# The lattice parameter a of GeSb2Te3Se (Imm2) as a function of pressure: work so far

At which pressure does GeSb2Te3Se (Imm2) reach a lattice parameter a of 5.8875 Å, within 0.0060 Å? We settle this with r2SCAN calculations done in GPAW. Only the settings 0, 1, 2 and 3 GPa are available for runs.

At 3 GPa, the starting point, the result is 5.8424 Å.

Our current value was too low. Physics helps here: pressure usually shortens the lattice parameters. That fixes the side of the next setting, 2 GPa, and the run there gave 5.8685 Å.

A linear estimate from the two most recent runs gives about 1.3 GPa. The nearest available setting is 1 GPa, which yields 5.8980 Å.

The search ends without a match. The target, 5.8875 Å, falls between the results for the neighbouring settings 1 GPa and 2 GPa, and both lie outside the tolerance. We report 1 GPa, with 5.8980 Å, as the closest. A linear interpolation suggests the target would be reached at about 1.4 GPa.

All runs mentioned above appear in the table below, in the same order in which they were made.

```json
[
  {"pressure (GPa)": 3, "a (Å)": 5.8424},
  {"pressure (GPa)": 2, "a (Å)": 5.8685},
  {"pressure (GPa)": 1, "a (Å)": 5.8980}
]
```